**Finding the thickness of a film with (001) faces that gives AlNi (P2_13) a target work function**

The task is to find the thickness of a film with (001) faces that gives AlNi (P2_13) a work function of 4.353 eV, to within 0.008 eV. The runs use PBE in VASP. Calculations are available only at the following settings: 4.6, 6.9, 9.3 and 11.6 Å.

At 11.6 Å, the result is 4.328 eV. The opening run took the outermost setting and fell short of the target. This leaves a single direction open. Moving to 6.9 Å gives 4.407 eV.

The runs at 6.9 Å and 11.6 Å lie on either side of the target. At 9.3 Å, in between, we obtain 4.355 eV. With this value inside the tolerance, no further runs are needed.

The table below lists every run described above, in the order in which it was made.

```
thickness (Å),work function (eV)
11.6,4.328
6.9,4.407
9.3,4.355
```